## Looking through crystals of space group Imm2 for the right density

We had 15 crystals of space group Imm2 and wanted one with a density of 6.61 g/cm³, give or take 0.30 g/cm³. Each candidate took its own r2SCAN calculation in VASP 6.6.1, one after the other.

The mean atomic mass of every candidate was already known and was listed as follows.

| candidate | mean atomic mass (u) |
|---|---|
| ZrHf2Ti2N5 | 61.40 |
| Cu2SiSeS2 | 49.71 |
| TiCr3N2 | 38.64 |
| Mg2Hg3O5 | 73.04 |
| HfTi2VO8 | 37.76 |
| SrSi6N8 | 24.55 |
| Si2N2O | 20.04 |
| Ti2W2CN | 81.57 |
| ZrHf4C4N | 86.72 |
| Ga3AsPN | 54.85 |
| In4Cu4SeS7 | 63.55 |
| Cd5Te4Se | 115.14 |
| Zr2SeS | 73.37 |
| TaNbC2 | 74.47 |
| HfTaNbC3 | 81.40 |

For crystals of space group Imm2, earlier results suggested that when the mean atomic mass was higher, the density was mostly higher too. That steered the choice. The first candidate was ZrHf2Ti2N5, and its density came out as 9.33 g/cm³. That was too high, so the next crystal had a lower mean atomic mass. It was TiCr3N2, with 38.64 u, and it gave 6.46 g/cm³. That matched the target of 6.61 g/cm³, and the search ended after two runs.